Tuning the band gap of Ge5Sn3Se4S4 (single layer) through the biaxial strain in its plane

The question here is which biaxial strain in its plane brings the band gap of Ge5Sn3Se4S4 (single layer) to 0.663 eV within 0.020 eV. It is answered with LDA+SOC calculations in GPAW. The calculations used crystal structures that had been relaxed beforehand with PBEsol. At settings other than 0, +1, +2 and +3 %, no runs could be done.

A first run at 0 % results in 0.522 eV. With the first run at the limit of the range and its value too low, only the settings on the far side were left to try. +2 % came next and gave 0.799 eV. The last two runs give a linear estimate of about +1.0 %. The nearest setting to this is +1 %, where the result is 0.664 eV. The difference from the target is within the tolerance, and the search was complete after three runs.

For reference, the runs above are listed in the table below in the order they were performed.

```
strain (%)	band gap (eV)
0	0.522
2	0.799
1	0.664
```